In this exercise we look among 11 crystals that contain ruthenium for one with a density of states near the Fermi level of 1.286 states/eV per atom, within 0.040 states/eV per atom. The density of states near the Fermi level is calculated for one candidate at a time with PBE in SIESTA. The structures entering these calculations come from an earlier relaxation with PBEsol. The mean atomic mass of every candidate is known in advance and is given in the following table.

```
candidate	structure	mean atomic mass (u)
ZrHfRu2Sb2	R3m	119.23
Ni3Pd2RuSi3	Amm2	63.80
TaNbRu2	P4/mmm	119.00
Co3IrRu	I4mm	94.02
NiRu2SiGe2	P3m1	72.36
CoNiPt4Ru2	R-3m	137.51
Al3CuPtRu	Pmmm	73.44
Ba2RuPbO6	P4/mmm	67.89
PdRuSi	P-62m	78.52
TiAgRu2	P4/mmm	89.47
CoRu	Cm	80.00
```

The choice of candidates is guided by earlier results for crystals that contain ruthenium, in which a higher mean atomic mass mostly comes with a higher density of states near the Fermi level.

As a first candidate we take Al3CuPtRu, which gives 0.348 states/eV per atom.

Too low. A crystal with a higher mean atomic mass should bring us closer, so we try CoNiPt4Ru2 with 137.51 u, which gives 1.416 states/eV per atom.

Too high. A crystal with a lower mean atomic mass should bring us closer, so we try ZrHfRu2Sb2 with 119.23 u, which gives 1.292 states/eV per atom.

This matches the target of 1.286 states/eV per atom, so the search stops after three runs.